### Exercise: the strain normal to the plane of TiCrCN (Cm) as a function of the biaxial strain in the (001) plane

The task in this exercise is to find the biaxial strain in the (001) plane that brings the strain normal to the plane of TiCrCN (Cm) to -0.6 %, to within 0.1 %, using PBEsol as implemented in Quantum ESPRESSO 7.5. Calculations are available only at the following settings: -2.4, -1.2, +1.2 and +2.4 %.

We begin at +2.4 % and obtain -1.4 %.

So far the result is too low. We know that a crystal that is stretched in a plane usually gets thinner across it. Following that, the next run uses +1.2 % and yields -0.7 %. This is within the tolerance, so the search ends.